The question is which strain along [110] under uniaxial stress brings the mean nearest-neighbour distance of Mn3AlC (Pm-3m) to 2.0513 Å, within 0.0010 Å. Each run uses PBE in VASP. The search is limited to runs at -2.4, -1.6, -0.8 and 0 %.

The search starts at −2.4 % and gets 2.0381 Å. The current value is too low. As stretching a crystal usually moves its atoms apart, the search steps to −1.6 % and obtains 2.0444 Å.

The last two runs, joined by a straight line, point to about −0.72 %. −0.8 % is the closest available and gives 2.0508 Å. That is close enough to 2.0513 Å, within tolerance, so no further run is made.